At which biaxial strain in the (001) plane does the volume per atom of Bi3SbTe3Se3 (Cm) reach 33.2 Å³, within 0.1 Å³? r2SCAN calculations in VASP answer this. The entries for this crystal cover 0, +1, +2 and +3 % and no other settings.

The search begins at 0 % with a result of 32.8 Å³.

So far the value is too low. It is known that stretching a crystal usually gives it more volume. Accordingly +1 % is tried next and yields 33.2 Å³. The result meets the target of 33.2 Å³ within the tolerance. The search is complete.